Searching crystals that contain boron for a target effective electron mass

Which of 11 crystals that contain boron has an effective electron mass of 0.789 mₑ, within 0.020 mₑ? We calculate the effective electron mass for one candidate at a time, using PBEsol in GPAW. The table below lists the band gap of each candidate. These values come from earlier calculations.

```
candidate,band gap (eV)
B3BiSbAs (P3m1),0.411
CuBSe2 (I-42d),1.356
GaBP2 (P-4m2),0.360
AlBN2 (Pmc2_1),3.934
B2SbP (P-4m2),0.507
RbBSe3 (P2_1/c),1.457
CuAgB2H8 (P3m1),2.534
AlB2N3 (Cmc2_1),4.758
TiCdB2O6 (R-3),2.779
B8SbAsP6 (Amm2),0.931
BaAlBO3F2 (P-62c),6.291
```

The choice was guided by earlier results for crystals that contain boron. In that group, those with a larger band gap mostly have a larger effective electron mass.

1. First we calculate B8SbAsP6. It gives 0.299 mₑ.
2. The result is below the target. The next candidate should have a larger band gap. We choose TiCdB2O6, at 2.779 eV. It gives 2.088 mₑ.
3. From the last two results, a straight line suggests a band gap near 1.437 eV. We take RbBSe3, whose band gap is 1.457 eV. The result is 0.896 mₑ.
4. A straight line through the last two results puts the target at a band gap of about 1.338 eV. Of the crystals left, CuBSe2 comes closest, at 1.356 eV. It gives 0.421 mₑ.

After four runs, the search did not find the wanted crystal. Its band gap should lie between 1.356 eV and 1.457 eV, given the search rule and the results so far. We have no untried candidate with a band gap in that range. Of the crystals we tried, RbBSe3 came closest, with 0.896 mₑ.